**The pressure required for a given volume per atom of AlRu (CsCl type)**

This entry determines the pressure at which AlRu (CsCl type) attains a volume per atom of 12.7 Å³, within a tolerance of 0.1 Å³. The calculations use r2SCAN and were run in the unnamed plane-wave code. It should be understood that results can be obtained solely at 0, 0.3, 3 and 10 GPa.

At 0 GPa, the starting point, the result is 13.3 Å³.

The next run uses 0.3 GPa and gives 13.2 Å³. This setting was chosen because the value so far was too high, and pressure lowers the volume per atom.

Drawing a straight line through the two most recent results, one expects the target at roughly 1.80 GPa. At 3 GPa, the nearest setting to this, the value is 13.1 Å³.

Although the change moved toward the target, it fell short, so the search proceeds further, to 10 GPa. The result there is 12.7 Å³.

This value lies within the tolerance, so no further runs are needed.